### A search among crystals that contain aluminium for a target band gap

The aim is to identify which of 13 crystals that contain aluminium has a band gap of 0.984 eV, to within 0.060 eV. The band gap is calculated with PBE in ABINIT 10.8.3, one candidate at a time.

The mean atomic mass of each candidate is already known and is listed in the following table.

```
candidate   structure  mean atomic mass (u)
AlGaBiAs         Pmm2                  95.2
AlRu2W         P4/mmm                 103.2
Al5GaAsP5          Cm                  36.2
AlGaCu2O4       P-3m1                  36.0
Y3Al3Ga2N8       P3m1                  37.4
Li2Al2Se3S         Pm                  42.1
TaAlWC            R3m                 100.9
Al6WMo           C2/m                  55.2
Al3Ni2Rh       P4/mmm                  50.2
Al2Ga2AsP3       Amm2                  45.2
AlBP2             R3m                  24.9
YAl3N4          Pm-3m                  28.2
LuScAl2O6       P-3m1                  37.0
```

The choice of candidates draws on earlier results for crystals that contain aluminium, which indicate that a higher mean atomic mass mostly goes together with a smaller band gap.

1. For Al5GaAsP5, the first crystal considered, the band gap comes out as 1.525 eV.
2. The result is above the target, which points to a crystal with a higher mean atomic mass. For Al3Ni2Rh, with a mean atomic mass of 50.2 u, the value obtained is 0.000 eV.
3. A straight line through the last two results places the target at a mean atomic mass of about 41.2 u. Of the remaining candidates, Li2Al2Se3S comes nearest, with 42.1 u, and it gives 1.025 eV.

As this value is within the tolerance of the target, the search is concluded, and this crystal is the one sought.